Among 11 crystals of space group P4/mmm, the task is to find one with a Grüneisen parameter of 1.648, within 0.030. The Grüneisen parameter is calculated with PBEsol in Quantum ESPRESSO, one candidate at a time.

From earlier calculations, the bulk modulus is already known for each candidate. The values are as follows.

| candidate | bulk modulus (GPa) |
|---|---|
| K4TeSe | 16.2 |
| TiNbC2 | 296.4 |
| TaW2Mo | 286.4 |
| Ba2TeSe | 35.6 |
| ZrTaC2 | 289.5 |
| TiGaN2 | 241.2 |
| CoNiSi4 | 184.2 |
| HfTiH4 | 152.1 |
| HfTiN2 | 288.3 |
| TiZnIr2 | 250.0 |
| Al2Ir | 154.4 |

Earlier results for crystals of space group P4/mmm show that those with a higher bulk modulus mostly have a larger Grüneisen parameter. This guides the choice of candidates.

The search begins with ZrTaC2. Its Grüneisen parameter is 1.839. That is too high. A candidate with a lower bulk modulus is needed, so TiGaN2 (241.2 GPa) comes next and gives 2.026. Against expectation, TiGaN2 lies further from the target. The bulk modulus alone does not decide the outcome, so the search goes on. Since the value is too high, the next choice is HfTiH4, with a lower bulk modulus of 152.1 GPa. The result is 1.211. A linear estimate puts the target at a bulk modulus of about 199.9 GPa. Of the remaining crystals, CoNiSi4 comes closest with 184.2 GPa, and its calculation gives 1.652. That value is close enough to 1.648, so this crystal is the one sought, found after four runs.